**Finding the biaxial strain in the (0001) plane at which Y2CdP2Br2 (R3m) reaches a given band gap**

Search for the biaxial strain in the (0001) plane that brings the band gap of Y2CdP2Br2 (R3m) to 0.536 eV, within 0.005 eV, using TPSS calculations in Quantum ESPRESSO 7.5. All crystal structures had first been relaxed with r2SCAN. Only -1.5, -0.75, 0, +0.75 and +1.5 % can be run, and nothing else is available.

The first calculation, at 0 %, comes out at 0.511 eV. The value is too low, but a single run gives no direction. Tried -1.5 % next and got 0.456 eV.

Drawing a straight line through the last two points puts the target near +0.68 %. The closest setting on offer is +0.75 %. Result: 0.536 eV. This is close enough to 0.536 eV, so the search ends here, after three runs.

The table below gives every run, in the order carried out.

```
strain (%)  band gap (eV)
0                   0.511
-1.5                0.456
0.75                0.536
```